### The minimum direct gap of AlCuO2 (P6_3/mmc) as a function of thickness of a film with (10-10) faces

We seek the thickness of a film with (10-10) faces that brings the minimum direct gap of AlCuO2 (P6_3/mmc) to 2.08 eV. The tolerance is 0.02 eV. Calculations use PBEsol in the unnamed code. Calculations are available only at 4.9, 7.4, 9.9 and 12.3 Å.

The search begins at 7.4 Å, with a result of 2.14 eV. The value lies above the target. A second run, at 4.9 Å, gives 2.34 eV and shows the direction. The value moved away from the target. We go to the other side, to 9.9 Å, and obtain 2.07 eV. This value is close enough to 2.08 eV. The search is complete after three runs.